We have 11 crystals of space group I-42m and want one with an effective electron mass of 0.857 mₑ, allowing 0.050 mₑ. Calculations with LDA in GPAW 26.7.0 are made for one candidate at a time. Before these calculations, the structures were relaxed with a different method, PBEsol.

For each candidate, the table lists the band gap from earlier calculations.

| candidate | band gap (eV) |
|---|---|
| Hf3SnO8 | 3.603 |
| AlCd2AgTe4 | 0.726 |
| Li3NbO8 | 2.354 |
| Cs3NbO8 | 2.827 |
| B4AsP3 | 1.200 |
| B4Sb2AsP | 0.694 |
| Na3NbO8 | 2.701 |
| SrZrAl2O6 | 2.801 |
| HfCu2HgS4 | 0.644 |
| ZrHf3O8 | 4.323 |
| ZrHf2SnO8 | 3.601 |

Among crystals of space group I-42m, a larger band gap has mostly gone together with a larger effective electron mass in earlier results, and this guides our choice.

We begin with HfCu2HgS4, for which the calculation gives 0.489 mₑ.

This is too low, so we turn to a crystal with a larger band gap: B4AsP3, whose band gap is 1.200 eV. It gives 0.335 mₑ.

Here the rule of thumb fails: the result for B4AsP3 moved away from the target. The band gap alone does not fix the outcome, and we keep searching. We fall short of the target, so the next candidate is Li3NbO8, with a larger band gap of 2.354 eV. Its result is 0.871 mₑ.

This value is within the tolerance, so this crystal is the one we wanted.